On finding a specified electron affinity among films that contain gallium

This section searches 10 films that contain gallium for an electron affinity of 2.862 eV within 0.050 eV, calculating one candidate at a time with LDA in CP2K. The crystal structures had previously been relaxed with PBE.

Earlier calculations provide the band gap for all candidates. These values are collected below.

```
candidate,crystal structure,film,band gap (eV)
Sc3GaN4(100),I4/mmm,9.0 Å,0.9
AlGaPN(11-20),P3m1,7.0 Å,1.4
Al3Ga2As5(11-20),R3m,6.1 Å,0.3
Ga2In3As4P(100),Imm2,6.3 Å,0.3
Al2Ga2PN3(11-20),P3m1,5.0 Å,1.1
AlGaIn3As3N2(010),Cm,3.9 Å,1.7
GaAlP2(11-20),P3m1,7.8 Å,1.7
ScGaN2(11-20),P3m1,6.8 Å,1.9
ScAl2GaN4(110),P4mm,10.7 Å,0.9
GaCuSeS(010),Cc,7.8 Å,1.1
```

In earlier results for films that contain gallium, the band gap and the electron affinity mostly move in opposite directions, a larger band gap corresponding to a smaller electron affinity. This trend directs the search. Al3Ga2As5(11-20) is calculated first and gives 4.975 eV. The value lies above the target. Choosing a larger band gap, the next candidate is AlGaIn3As3N2(010) at 1.7 eV, giving 3.815 eV. Too high a result calls for a larger band gap. The candidate ScGaN2(11-20), at 1.9 eV, gives 2.839 eV. This is the crystal that was looked for, and the search stops here.